## The biaxial strain in the (0001) plane at which Mg4TeSeS2 (P3m1) reaches a target maximum zone-centre phonon frequency without LO shift

To find the biaxial strain in the (0001) plane for which the maximum zone-centre phonon frequency without LO shift of Mg4TeSeS2 (P3m1) is 353.1 cm⁻¹ (within 0.9 cm⁻¹), I ran a series of PBEsol calculations in VASP. Only -2, -1, 0, +1 and +2 % can be used as settings.

Starting at +2 %, I obtain 349.3 cm⁻¹. The value from the first run, taken at an end of the range, was too low. The settings left to try all lie on the same side of it. Of these, 0 % is next, with a result of 357.2 cm⁻¹. A linear estimate from the last two points gives about +1.0 %, so I chose the nearest available setting, +1 %. This yields 353.1 cm⁻¹. That is close enough to the target of 353.1 cm⁻¹, and no further runs were needed.